Tuning the density of states near the Fermi level of Li2TiNiS4 (P2/m) by strain along [001] under uniaxial stress

Calculations with PBEsol in SIESTA 5.4.2 determine the strain along [001] under uniaxial stress at which the density of states near the Fermi level of Li2TiNiS4 (P2/m) comes to 0.47 states/eV per atom, within 0.01 states/eV per atom. Runs are available only at -2, -1, 0, +1 and +2 %.

The first run, at 0 %, gives 0.51 states/eV per atom.
This is too high, and one run does not show which way to go. A second run at -1 % gives 0.55 states/eV per atom.
A straight line through the last two runs reaches the target at about +1.0 %. The nearest available setting, +1 %, gives 0.49 states/eV per atom.
A linear estimate points to roughly +1.7 %, so the next run is at the nearest setting, +2 %. It gives 0.47 states/eV per atom.
This is within the tolerance. The search ends after four runs.